Finding the crystal among crystals of four elements with the wanted effective hole mass

The aim here is to find, among 10 crystals of four elements, one with an effective hole mass of 3.0 mₑ to within 0.1 mₑ. Each candidate gets its own PBEsol calculation in GPAW, one after the other. The table below collects the band gap of each candidate, taken from earlier calculations.

| candidate | structure | band gap (eV) |
|---|---|---|
| NaLiY2Te4 | Cm | 0.64 |
| Na3AsSe2S2 | P2_1 | 0.75 |
| MgZnHg2Te4 | Pmm2 | 0.30 |
| Hf2TiSnO8 | Immm | 1.89 |
| MgZnSiO4 | I2_12_12_1 | 3.40 |
| Al4SbAs2P | I-42m | 1.09 |
| Cs2NaSbCl6 | Fm-3m | 2.96 |
| Zn2CdHgTe4 | Cm | 0.45 |
| Zn2AlAgSe4 | I-42m | 1.04 |
| NaAlCd2Te4 | I-42m | 1.17 |

We lean on earlier results for crystals of four elements, in which a larger band gap mostly goes together with a larger effective hole mass.

Starting with Cs2NaSbCl6, we get an effective hole mass of 2.1 mₑ. Since we fell short, the next candidate is MgZnSiO4, whose band gap is larger at 3.40 eV. It comes out at 3.0 mₑ. So this is the crystal we were looking for, and the search ends after two runs.